The question addressed is which of 14 crystals that contain aluminium has a formation energy of 0.6566 eV/atom, within 0.1000 eV/atom. The formation energy is calculated one candidate at a time with MACE-MPA-0 in MACE 0.3.16. The volume per atom of each candidate, as known from earlier calculations, is listed in the following table.

| candidate | volume per atom (Å³) |
|---|---|
| GaAlSb2 (F-43m) | 29.86 |
| YAl3P4 (Cm) | 22.92 |
| La2Y2Al2O9 (P3m1) | 13.22 |
| AlGaC (half-Heusler) | 13.32 |
| TaNbAl2Pb4O12 (I4/mmm) | 12.76 |
| LaTi2AlO6 (Pmn2_1) | 11.23 |
| ScAlBi2O6 (P-6m2) | 14.00 |
| MgAlAu2 (P6_3/mmc) | 18.24 |
| Li2AlRhO4 (P-3m1) | 11.27 |
| Ta2NbAlCo8 (C2/m) | 12.41 |
| Al5CoW2 (P4/mmm) | 14.22 |
| Al3Ga3As5N (Pmm2) | 21.32 |
| LaAl6 (Pm-3m) | 31.38 |
| Sc4AlN5 (R-3m) | 10.90 |

Among crystals that contain aluminium, a larger volume per atom has mostly been found together with a higher formation energy in earlier results. The choice of the next candidate is guided by this.

A first calculation was made for Sc4AlN5, giving -1.7837 eV/atom. Since the result was too low, YAl3P4 was chosen next for its larger volume per atom of 22.92 Å³. A value of -0.6407 eV/atom was obtained. The value is too low. The search moves to a larger volume per atom. For GaAlSb2, with 29.86 Å³, the result is -0.1675 eV/atom. To bring the result up, a candidate with a larger volume per atom is needed. The next calculation is for LaAl6, with a volume per atom of 31.38 Å³, and gives 0.6010 eV/atom. Since this crystal meets the target, it is taken as the result of the search, which required four runs.